### Finding the biaxial strain in the (001) plane that gives Cs2IBrO6 (Cm) a target band gap

We search for the biaxial strain in the (001) plane that brings the band gap of Cs2IBrO6 (Cm) to 2.937 eV ± 0.010 eV. All runs use PBEsol in Quantum ESPRESSO. Only the settings -3, -2, -1 and 0 % can be used.

First run: 0 %, giving 3.079 eV.

The search started at an end of the range. That result is too high. The remaining settings all lie on one side. We run -1 % next and obtain 3.024 eV.

Drawing a straight line through the last two results gives about -2.6 %. At -3 %, the nearest setting, the result is 2.826 eV.

A linear estimate from the last two runs puts the target near -1.9 %. We run at -2 %, the closest setting, and get 2.932 eV.

This lies within the tolerance. The search stops here, after four runs.

The table below lists all runs in the order they were made.

```
strain (%)	band gap (eV)
0	3.079
-1	3.024
-3	2.826
-2	2.932
```